## Selecting from crystals that contain aluminium by bulk modulus

This search covers 12 crystals that contain aluminium. It seeks a bulk modulus of 173.99 GPa (tolerance 6.00 GPa) and calculates it with PET-MAD-S 1.6 in UPET for one candidate at a time.

Known volume per atom of the candidates, from earlier calculations, is listed below.

```json
[
  {"candidate": "AlGa4As2P3 (R3m)", "volume per atom (Å³)": 21.297},
  {"candidate": "TiNbAl4 (Amm2)", "volume per atom (Å³)": 15.794},
  {"candidate": "Al8Bi4As3P (R3m)", "volume per atom (Å³)": 27.039},
  {"candidate": "Al2In5N7 (R-3m)", "volume per atom (Å³)": 11.355},
  {"candidate": "GaAlN2 (R3m)", "volume per atom (Å³)": 10.911},
  {"candidate": "Y2ScAlGaN5 (Cm)", "volume per atom (Å³)": 11.870},
  {"candidate": "Al2Te3 (R-3c)", "volume per atom (Å³)": 27.229},
  {"candidate": "AlBAs2 (P-4m2)", "volume per atom (Å³)": 18.177},
  {"candidate": "Al2Ga3InN6 (P31m)", "volume per atom (Å³)": 11.633},
  {"candidate": "AlGaSbP (P3m1)", "volume per atom (Å³)": 24.770},
  {"candidate": "Al2InBAs4 (R3m)", "volume per atom (Å³)": 21.932},
  {"candidate": "AlGa4Sb3As2 (R3m)", "volume per atom (Å³)": 26.577}
]
```

Among crystals that contain aluminium, a larger volume per atom has mostly gone with a lower bulk modulus in earlier results, and the choice follows this.

For AlBAs2, the first candidate, the result is 86.89 GPa. To bring the value up, Al2In5N7 follows, whose volume per atom of 11.355 Å³ is smaller. Result: 204.12 GPa. Joining the last two results by a straight line points to a volume per atom of about 13.108 Å³. Among the rest, Y2ScAlGaN5, at 11.870 Å³, is closest. Its result is 171.73 GPa. This is the crystal that was sought, and the search ends.